## Biaxial strain in its plane required for a target density of states near the Fermi level of TaMoSe4 (single layer)

At which biaxial strain in its plane does the density of states near the Fermi level of TaMoSe4 (single layer) reach 0.52 states/eV per atom, within 0.01 states/eV per atom? Calculations with PBE+rVV10L in VASP 6.6.1 answer this. All calculations use structures relaxed earlier with PBEsol. The choice of setting is restricted to -2.4, -1.2, 0, +1.2 and +2.4 %.

First run: 0 %, with 0.60 states/eV per atom. Too high. One run gives no direction, so a second is made at -1.2 %: 0.63 states/eV per atom.

By a straight line through the last two results, the target lies at about +3.2 %. Run at the nearest setting, +2.4 %: 0.52 states/eV per atom. This meets the target within the tolerance, and no further runs are needed.